To find which of 13 crystals that contain tin has a band gap of 4.67 eV within 0.20 eV, candidates are calculated singly with DD-r2SCANH in VASP 6.6.1. Structures used here come from an earlier relaxation with HSE06. Known values of the mean atomic mass for all candidates are given below.

```
candidate         structure  mean atomic mass (u)
SrCaSn2O6            P4/mmm                 46.11
SnSe2                 Fd-3m                 92.22
SiSn6O8               F-43m                 57.89
CaSn2PbO6            P4/mmm                 58.07
Sn4Se5S3                 Cm                 80.49
BaCaSn2O6            P4/mmm                 51.08
SnO2                  Fd-3m                 50.24
SrSnO3     cubic perovskite                 50.87
SnO2                 rutile                 50.24
Sn4Se7S                 R3m                 88.31
Sr2TiSnO6             Fm-3m                 43.78
Sr2TiSnO6              I4/m                 43.78
Sn2SeS3                R-3m                 68.76
```

Among crystals that contain tin, a higher mean atomic mass has mostly gone with a smaller band gap in earlier results. The search uses this to pick the next candidate. The search starts with SnO2 (rutile), which gives 3.86 eV. This is too low, so a crystal with a lower mean atomic mass is next: Sr2TiSnO6 (Fm-3m), at 43.78 u. It gives 5.53 eV. A straight line through the last two points suggests a mean atomic mass of about 47.11 u, so SrCaSn2O6, with 46.11 u, is next. It gives 4.54 eV. This crystal meets the target of 4.67 eV, so the search stops here.